Selecting one of the crystals that contain zinc by its band gap

Our task is to find, among 13 crystals that contain zinc, a crystal whose band gap equals 2.5 eV within 0.1 eV. Calculations with PBEsol in the unnamed code are carried out for one candidate at a time.

Earlier calculations provide the shortest interatomic distance for every candidate. These values are collected below.

<table>
<tr><th>candidate</th><th>shortest distance (Å)</th></tr>
<tr><td>ZnSnN2 (Pna2_1)</td><td>2.04</td></tr>
<tr><td>ZnSe (zinc blende)</td><td>2.44</td></tr>
<tr><td>Zn2SnO4 (spinel)</td><td>1.98</td></tr>
<tr><td>RbLiZnS2 (I-4m2)</td><td>2.38</td></tr>
<tr><td>MnZnF6 (R-3)</td><td>1.82</td></tr>
<tr><td>ZnGeP2 (chalcopyrite)</td><td>2.33</td></tr>
<tr><td>ZnAu (CsCl type)</td><td>2.71</td></tr>
<tr><td>NbZn3Ga3 (R-3m)</td><td>2.69</td></tr>
<tr><td>ZnTe (zinc blende)</td><td>2.63</td></tr>
<tr><td>ZnSnAs2 (chalcopyrite)</td><td>2.45</td></tr>
<tr><td>ZnSnO3 (R-3)</td><td>2.02</td></tr>
<tr><td>BaZnBO3F (P-6)</td><td>1.38</td></tr>
<tr><td>ZnF2 (rutile)</td><td>2.03</td></tr>
</table>

For crystals that contain zinc, earlier results indicate that the band gap is mostly smaller where the shortest interatomic distance is larger. The choice of candidate is guided accordingly.

The search starts at ZnAu, whose calculated band gap is 0.0 eV. As the result is too low, we proceed to ZnSnO3, whose shortest interatomic distance of 2.02 Å is smaller. The calculation gives 1.4 eV. Joining the last two results by a straight line, we expect the target at a shortest interatomic distance of roughly 1.48 Å. Among the candidates left, BaZnBO3F (1.38 Å) is nearest, and its result is 3.7 eV. The last two results suggest, on a straight line, a shortest interatomic distance of about 1.71 Å. We therefore calculate MnZnF6, whose shortest interatomic distance of 1.82 Å is the closest remaining, and obtain 2.5 eV. The value is within the tolerance of the target, and this crystal is the one sought.